## Which of the crystals of space group Pmmn that contain germanium has the wanted mean nearest-neighbour distance

Which of 9 crystals of space group Pmmn that contain germanium has a mean nearest-neighbour distance of 2.67 Å, to within 0.03 Å? I answer it with MACE-MPA-0 in MACE 0.3.16, one candidate after another.

Here is the known mean atomic mass of every candidate.

| candidate | mean atomic mass (u) |
|---|---|
| SiGe2SnO8 | 35.00 |
| ZrTiGe2 | 71.09 |
| TiTaSiGe | 82.38 |
| Ni3Si2Ge | 50.81 |
| Cs3AgGe4 | 99.64 |
| NbNi2Ge | 70.73 |
| HfNb3Ge4 | 93.47 |
| Pd4SiGe | 87.73 |
| Cs3AuGe4 | 110.78 |

I let earlier results for crystals of space group Pmmn that contain germanium guide the choice. In those, the mean nearest-neighbour distance is mostly larger where the mean atomic mass is higher.

The first candidate is NbNi2Ge, with a mean nearest-neighbour distance of 2.48 Å. That is too low, so I take a crystal with a higher mean atomic mass next: TiTaSiGe, whose mean atomic mass is 82.38 u. It gives 2.59 Å. From the last two results, a straight line gives about 90.85 u for the mean atomic mass. I take HfNb3Ge4 (93.47 u), the nearest candidate left, and get 2.67 Å. It falls within the tolerance, so this crystal is the one, found after three runs.